### The biaxial strain in the (010) plane at which HfSnO4 (P2/c) reaches a given density

At which biaxial strain in the (010) plane does the density of HfSnO4 (P2/c) reach 7.090 g/cm³, within 0.010 g/cm³? Calculations with PBE in VASP 6.6.1 answer this. We can run the calculation at -3.6, -2.4, -1.2 and 0 % only.

The calculation at −3.6 % comes first. It gives 7.248 g/cm³. The value so far is too high. We know that stretching a crystal usually lowers its density. So the next setting is −2.4 %. It gives 7.169 g/cm³. A straight line through the last two runs reaches the target at about −1.2 %. The nearest available setting is −1.2 %. It gives 7.094 g/cm³. That is close enough. The search took three runs.